# The share of Sb replaced by Bi required for a given band gap of Cs3Sb (Fm-3m)

The question considered here is at which share of Sb replaced by Bi the band gap of Cs3Sb (Fm-3m) reaches 0.9 eV, to within 0.1 eV. It is answered by calculations with LAK in VASP. Calculations can be performed only at the following settings: 0, 25, 50, 75 and 100 %.

The search begins at 75 %, where the value obtained is 0.6 eV. The result lies below the target. To establish which way to move, a second run is made at 100 %, yielding 0.4 eV.

Since the result departed further from the target, the setting is moved the other way, to 50 %, which yields 0.7 eV. A linear estimate from the last two results places the target near 17 %. The run is therefore made at 25 %, the closest setting available, and yields 0.9 eV. This value lies within the tolerance, so no further runs are needed.